Searching crystals that contain antimony for a given mean nearest-neighbour distance

Which of these 11 crystals that contain antimony has a mean nearest-neighbour distance of 2.840 Å? We accept anything within 0.030 Å and check candidates one by one with PET-MAD-S 1.6 calculations in UPET 0.3.1.

The table below gives the mean atomic mass of each candidate, which we know in advance.

```
candidate	mean atomic mass (u)
GaBSbN (R3m)	54
Al3GaIn2Sb6 (Cm)	93
Ga4Bi3Sb (P-43m)	128
Al3Sb2N (Imm2)	56
AlGaInSb3 (I4mm)	96
SrPd2Sb2 (P4/nmm)	109
ZnSb (P6/mmm)	94
Al2GaSb3 (Imm2)	81
BaMg2Sb2 (P-3m1)	86
Ga2InSbP2 (Imm2)	73
CuAgPdSb (F-43m)	100
```

Earlier results for crystals that contain antimony show that those with a higher mean atomic mass mostly have a larger mean nearest-neighbour distance, and we use this to guide the choice.

We start with CuAgPdSb, and its mean nearest-neighbour distance comes out as 2.798 Å. This is below the target. The next crystal is SrPd2Sb2, whose mean atomic mass of 109 u is higher. It gives 2.836 Å. This result is close enough to 2.840 Å, which makes it the crystal we were after.